The effective electron mass of crystals of space group Amm2: a screening study

The task is to find, among 12 crystals of space group Amm2, a crystal with an effective electron mass of 1.109 mₑ, within 0.030 mₑ. Candidates are calculated one at a time with PBE in VASP 6.6.1.

The table lists the minimum direct gap of the candidates, as obtained in earlier calculations.

| candidate | minimum direct gap (eV) |
|---|---|
| Sr2HfPbO6 | 1.1 |
| Zn3CdS4 | 1.6 |
| ZrHf2SnO8 | 3.0 |
| Zn3CdTe4 | 0.8 |
| Ba2TiPbO6 | 1.1 |
| AlIn3P4 | 0.9 |
| Ca2TiSnO6 | 3.3 |
| K5PS4Cl2 | 2.9 |
| TaPb2BiO6 | 2.0 |
| Y4ZrHfO10 | 4.5 |
| Ba2LaTaO6 | 2.7 |
| Zn3CdSe4 | 0.8 |

Earlier results for crystals of space group Amm2 show that a larger minimum direct gap mostly comes with a larger effective electron mass. This trend guides the choice of candidates.

The search starts with Ba2LaTaO6, which gives 0.942 mₑ. This is below the target, so the next candidate has a larger minimum direct gap: Ca2TiSnO6, with a minimum direct gap of 3.3 eV. It gives 1.125 mₑ. The result agrees with the target of 1.109 mₑ within the tolerance. The search ends with this crystal.